### Picking one of the crystals that contain tantalum by its shear modulus

This section searches 11 crystals that contain tantalum for one with a shear modulus of 56.90 GPa. A deviation of 5.00 GPa is allowed. Each candidate is calculated separately with PET-MAD-S 1.6 in UPET.

Earlier calculations provide the mean nearest-neighbour distance of all candidates. These values are listed below.

| candidate | structure | mean nearest-neighbour distance (Å) |
|---|---|---|
| TaWCN | Pmn2_1 | 2.1934 |
| TaV2C3 | Immm | 2.1094 |
| TaSi | Cmmm | 2.5731 |
| TaSbO5 | Cmcm | 1.8888 |
| Ta4SiC3 | P6_3/mmc | 2.2628 |
| TaW2MoN4 | P3m1 | 2.1597 |
| TaNbW6Si6Ge2 | Fmm2 | 2.6050 |
| TaNb7 | I4/mmm | 2.8641 |
| TaSi | I4_1md | 2.5812 |
| TaMoN2 | P-3m1 | 2.2027 |
| HfTiTaVSi8 | Cm | 2.4786 |

Earlier results for crystals that contain tantalum show a trend. Those with a larger mean nearest-neighbour distance mostly have a lower shear modulus. We use this to guide the choice. First, TaMoN2 is calculated. The result is 183.63 GPa. This is too high. The next choice is TaNb7, which has a larger mean nearest-neighbour distance of 2.8641 Å. Its result is 13.41 GPa. A straight line through the last two results puts the target at a mean nearest-neighbour distance of about 2.6951 Å. Of the remaining candidates, TaNbW6Si6Ge2 comes nearest, with 2.6050 Å. It gives 54.69 GPa. This crystal meets the target. No further candidates need to be checked.